Finding the biaxial strain in the (0001) plane at which Si2GeSn (P3m1) reaches a target in-plane stress

At which biaxial strain in the (0001) plane does the in-plane stress of Si2GeSn (P3m1) come to -1.25 GPa, within 0.30 GPa? This is determined with GFN1-xTB in tblite. Calculations are available only at -2, -1, +1 and +2 %.

At +1 %, the first run yields 1.22 GPa. The value so far is too high. Since more stretching needs more tensile stress, the next setting is -2 %, which gives -2.72 GPa.

A linear estimate from the last two runs puts the target at about -0.9 %. The nearest setting available is -1 %, which gives -1.33 GPa. The target of -1.25 GPa is thus met within tolerance, after three runs.

All runs described above are listed below in the order in which they were performed.

```
strain (%)  in-plane stress (GPa)
1                            1.22
-2                          -2.72
-1                          -1.33
```